The goal was to find, among 10 films with (110) faces that contain arsenic, a crystal with an electron affinity of 4.465 eV, give or take 0.040 eV. Candidates were calculated one by one with r2SCAN in the unnamed code.

Previous calculations supplied the starting point, namely the band gap of each candidate, listed here.

```
candidate         crystal structure                     film  band gap (eV)
Cd2Ge2BiAs3(110)                  –   8 Å, Bi at the surface           0.54
Cd2Ge2As3N(110)                   –    8 Å, N at the surface           0.78
NiAsO4(110)                  I4_1md                   13.2 Å           0.15
Sr2ZnAsP(110)                Cmc2_1                    8.2 Å           1.39
BeSnAs2(110)                  I-42d                    7.9 Å           0.72
BAs(110)                zinc blende                   20.4 Å           0.53
In2SbAs(110)                  I-42d                    8.9 Å           1.09
Mg2As2O7(110)                  C2/m                   10.4 Å           4.33
Be5Sn5As4P6(110)                  –  10 Å, As at the surface           0.57
Mn2As2O7(110)                  C2/m                   15.7 Å           1.37
```

Among films with (110) faces that contain arsenic, a larger band gap had mostly gone together with a smaller electron affinity in earlier results. The search made use of this.

1. Be5Sn5As4P6(110) was calculated first. Its electron affinity came to 4.558 eV.
2. With the result too high, the next pick was BeSnAs2(110), whose band gap was larger at 0.72 eV. It gave 4.479 eV.

That was close enough to 4.465 eV, so this crystal was the one the search had been looking for. It took two runs.